Crystals of space group P3m1 that contain rhodium screened for a target net spin moment per atom

The aim is to identify, among 12 crystals of space group P3m1 that contain rhodium, one whose net spin moment per atom equals 1.16 μB within 0.05 μB. Each candidate is calculated separately in VASP 6.6.1 using PBEsol.

For each candidate, the mean nearest-neighbour distance is available from earlier work and appears in the table below.

```
candidate   mean nearest-neighbour distance (Å)
Co2NiRh                                  2.4528
Al3CoRh4                                 2.5070
NiCuRh                                   2.5028
Co4NiRh                                  2.4484
Fe3Ni2Rh                                 2.4237
Co2AgRh                                  2.4874
Ni2RhRu                                  2.4876
Al3CoNiRh                                2.4758
Co2RhMo                                  2.5009
CoNi2Cu2Rh                               2.4741
Co7Rh3                                   2.4719
AlCoRh                                   2.4945
```

The search is guided by earlier results for crystals of space group P3m1 that contain rhodium: in these, a larger mean nearest-neighbour distance is mostly accompanied by a smaller net spin moment per atom. Al3CoNiRh is taken as the starting candidate, and its net spin moment per atom is found to be 0.09 μB. Too low. The search turns to Fe3Ni2Rh, whose mean nearest-neighbour distance of 2.4237 Å is smaller, and finds 1.72 μB. From the last two results, a linear estimate suggests a mean nearest-neighbour distance of about 2.4416 Å. The nearest candidate still available is Co4NiRh, with a mean nearest-neighbour distance of 2.4484 Å. It returns 1.28 μB. Linear estimation from the two latest results points to a mean nearest-neighbour distance near 2.4551 Å. The remaining candidate closest to this is Co2NiRh (2.4528 Å), for which the result is 1.15 μB. With this result inside the tolerance, the crystal sought has been found after four runs.